Search over biaxial strain in the (001) plane for a wanted volume per atom of Fe3Co4Pd (Pm)

Calculations with EAM in LAMMPS 22 Jul 2025 were used to find the biaxial strain in the (001) plane at which Fe3Co4Pd (Pm) has a volume per atom of 11.69 Å³, within 0.01 Å³. Calculations are restricted to the settings -1.5, -0.75, 0, +0.75 and +1.5 %, and no others can be run.

At +1.5 %, the first run gave 11.78 Å³. It is known that stretching a crystal usually gives it more volume. With the current value too high, the search was therefore moved to +0.75 %, where 11.74 Å³ was found. A straight line through the last two runs reaches the target at about -0.19 %. The nearest available setting, 0 %, was run next and gave 11.70 Å³. This agrees with the target of 11.69 Å³ within the tolerance. In total, three runs were made.